This page records a search for the biaxial strain in the (001) plane at which the mean nearest-neighbour distance of Ba2ZrTiO6 (P4/mmm) comes to 2.1902 Å, with a tolerance of 0.0020 Å. All runs use PBE in Quantum ESPRESSO 7.5. Only the settings -1, 0, +1 and +2 % are available for runs.

At 0 %, the first value obtained is 2.2029 Å.

As stretching a crystal usually moves its atoms apart, and the result so far is too high, -1 % is tried next. It yields 2.1907 Å. That is within the tolerance, and the search is complete.